For Hg5Te3Se2 (C2), the biaxial strain in the (001) plane is varied until the density is 7.28 g/cm³ within 0.02 g/cm³. All runs use PBE in Quantum ESPRESSO. No settings other than -3, -1.5, 0, +1.5 and +3 % are available for runs.

The search starts at 0 %, with a result of 7.45 g/cm³. So far the result is too high, and because stretching a crystal usually lowers its density, the search moves to +1.5 %: 7.37 g/cm³.

By a straight line through the last two runs, the target lies near +3.2 %. At +3 %, the nearest available setting, the result is 7.28 g/cm³. That is close enough to the target, so the search stops here.